Using r2SCAN+D3(BJ) in VASP, calculate the ionisation energy of 10 sheets that contain arsenic one by one until one comes to 4.52 eV within 0.09 eV.

The candidates and their band gaps, known from earlier runs:

\begin{tabular}{lrr}
\hline
candidate & form & band gap (eV) \\
\hline
BAs & single layer & 0.98 \\
GeAs & 2 layers & 1.23 \\
AsPTe3 & 3 layers & 0.43 \\
B2AsN & single layer & 1.54 \\
SbAsI6 & single layer & 2.28 \\
As2Se3 & 2 layers & 0.83 \\
AsPO4 & 2 layers & 4.73 \\
As2Te3 & 2 layers & 0.62 \\
TiZnAs2S8 & single layer & 0.70 \\
SbAsO4 & single layer & 4.28 \\
\hline
\end{tabular}

Guide for the search: among sheets that contain arsenic, the band gap and the ionisation energy have mostly risen together in earlier results, a larger band gap going with a higher ionisation energy.

1. First candidate: TiZnAs2S8, ionisation energy 6.21 eV.
2. That is above the target. Moved to a smaller band gap with AsPTe3, at 0.43 eV. Result: 4.57 eV.

This is the crystal sought (target 4.52 eV). Search stopped after two runs.